### Searching crystals of space group Pm for a wanted band gap

This search covers 14 crystals of space group Pm. The target is a band gap of 0.48 eV, within 0.03 eV. We run HSE06@PBE in GPAW for one candidate at a time. The structures used here come from an earlier relaxation with rev-vdW-DF2, which is another method. For every candidate, the mean atomic mass is known in advance. Here it is.

| candidate | mean atomic mass (u) |
|---|---|
| Ge7SnTeSe5S2 | 75.86 |
| Sn8Te2Se3S3 | 96.12 |
| Ge3PbTeSe2S | 92.84 |
| Ge8Te3Se4S | 81.99 |
| Pb8Te2Se3S3 | 140.37 |
| Ge6Sn2Se5S3 | 72.76 |
| Ge2Sn2Te3Se | 105.56 |
| Ge5Sn3TeSe7 | 87.48 |
| Ge7SnTe3Se5 | 87.80 |
| Mo4Te5S3 | 93.17 |
| Ge4Sn4Te2Se5S | 90.47 |
| Ge3SnS4 | 58.10 |
| Ge8Te2Se3S3 | 73.08 |
| WMo3Te6Se2 | 116.27 |

Which candidate comes next? For crystals of space group Pm, earlier results help. A higher mean atomic mass there mostly means a smaller band gap.

The search begins with Ge8Te3Se4S, which gives 0.85 eV. The result is too high. Next comes a crystal with a higher mean atomic mass. We take Ge2Sn2Te3Se (105.56 u) and get 0.48 eV. The search ends here, after two runs. This is the crystal we looked for.